At which thickness of a film with (11-20) faces does the density of states near the Fermi level of HfWN2 (P-6m2) reach 0.449 states/eV per atom, within 0.020 states/eV per atom? This is answered by calculations with PBE in CP2K. Before these calculations, the crystal structures had been relaxed with PBEsol. Calculations are available only at the following settings: 4.4, 5.8, 7.3 and 8.8 Å.

At 5.8 Å, the starting point, the calculation gives 0.614 states/eV per atom. The result exceeds the target. With only one run the direction is unclear, so 4.4 Å is tried as a second point and gives 0.764 states/eV per atom. After a step in the wrong direction, the search reverses, and the next run at 7.3 Å returns 0.546 states/eV per atom. The value moved toward the target but did not reach it. Going further, to 8.8 Å, gives 0.457 states/eV per atom. The deviation from the target is now within the tolerance. The search therefore ends after four runs.